At which strain along [001] under uniaxial stress does the transverse strain of MgF2 (rutile) come to -0.293 %, within a tolerance of 0.050 %? To answer this, a series of PET-MAD-S 1.6 calculations was run in UPET. Calculations are available only at -2, -1, +1 and +2 %, so the answer can be given only in terms of these settings.

The search begins at +2 %, where the calculation yields -0.532 %. The value obtained so far is too low, and since a crystal that is stretched in one direction usually shrinks across it, the next run was placed at -1 %, which gave 0.280 %.

Drawing a straight line through the two most recent runs places the target at roughly +1.1 %, so the next run is made at the nearest available setting, +1 %, and gives -0.266 %. Since this agrees with the target of -0.293 % within the tolerance, no further runs are needed.